Among 12 crystals that contain germanium, I search for a mean nearest-neighbour distance of 2.3983 Å within 0.0300 Å, using MACE-MPA-0 in MACE 0.3.16 for one candidate after another. Below, the candidates are listed with their known mean atomic mass.

```
candidate	mean atomic mass (u)
GeSn5O6 (Cm)	64
TiMoGe (I4/mmm)	72
Ti3Ni3SiGe2 (P-6)	55
MgZnGeO4 (Imma)	32
AlFe6Ge2 (P-62m)	56
Ge4Te3Se (R3m)	94
ZrHf2GeO8 (R3m)	54
TaCoNi3Ge (P3m1)	81
HfNiSi2Ge2 (F222)	73
InGe2Sb3Se8 (C222)	90
Si5GeN8 (F-43m)	23
MnCoGe2 (P6/mmm)	65
```

For crystals that contain germanium, a higher mean atomic mass has mostly gone with a larger mean nearest-neighbour distance in earlier results, and this guided my choice.

GeSn5O6 comes first, and its mean nearest-neighbour distance is 2.1881 Å.

The result is too low. I move to a higher mean atomic mass and try TaCoNi3Ge (81 u), which gives 2.3927 Å.

With this result, the search is complete. This is the crystal I was after.